## A search among crystals that contain titanium for a prescribed longitudinal speed of sound

The target is a longitudinal speed of sound of 8.7 km/s, within 0.2 km/s, among 14 crystals that contain titanium. The longitudinal speed of sound is obtained for one candidate at a time from PET-MAD-S 1.6 calculations in UPET 0.3.1.

The volume per atom of each candidate is known from earlier calculations and is listed below.

\begin{tabular}{lr}
\hline
candidate & volume per atom (Å³) \\
\hline
Ti2WMoO8 (Cm) & 12.21 \\
TiSi4C5 (R3m) & 10.88 \\
Ti3CN2 (P-3m1) & 9.79 \\
MgTiO3 (R-3) & 10.22 \\
TiNbCN (I-4m2) & 10.55 \\
Hf4TiN5 (I4/mmm) & 11.29 \\
Ti3Cu2W (P4/mmm) & 14.85 \\
ZrHfTi2Si2Ge2 (Pm) & 16.67 \\
TiAl5Ru6 (Cmmm) & 13.45 \\
TiMo3 (P4/mmm) & 15.82 \\
ZrTi3Si4 (Cc) & 15.59 \\
TiNb2AlC2 (P6\_3/mmc) & 13.03 \\
TiMoGe2 (P4mm) & 15.54 \\
HfTiSiN (R3m) & 13.79 \\
\hline
\end{tabular}

Among crystals that contain titanium, a larger volume per atom has mostly gone with a lower longitudinal speed of sound in earlier results, and the search makes use of this.

The search begins with TiMoGe2, which gives 5.8 km/s.

The result lies below the target. Moving to a smaller volume per atom, the next candidate is Hf4TiN5, at 11.29 Å³, and it gives 5.8 km/s.

As the value falls short of the target, the next candidate is chosen with a smaller volume per atom. This is Ti3CN2 (9.79 Å³), which yields 9.5 km/s.

A straight line through the last two results puts the target at a volume per atom of about 10.11 Å³. Of those left, MgTiO3 comes nearest (10.22 Å³), and it gives 8.6 km/s.

This crystal is the one looked for, and no further candidates need to be examined.